This entry searches for the shear strain between [100] and [001] at which Ga4P3N (P-4m2) has a band gap of 0.495 eV, within 0.003 eV. All runs use PBE in the unnamed code. Runs are available only at 0, +2.25, +4.5 and +6.75 %.

Starting at +2.25 % gives 0.490 eV. The result is too low. One point does not give a direction. So the next run is at +6.75 %, giving 0.405 eV. The last step went the wrong way. The next run is at 0 %, on the other side. It gives 0.505 eV. Neither 0 % nor +2.25 % gives a result within the tolerance, though 0.495 eV lies between the two. The best available is +2.25 %, which gives 0.490 eV. Interpolating linearly gives about +1.5 % for the target.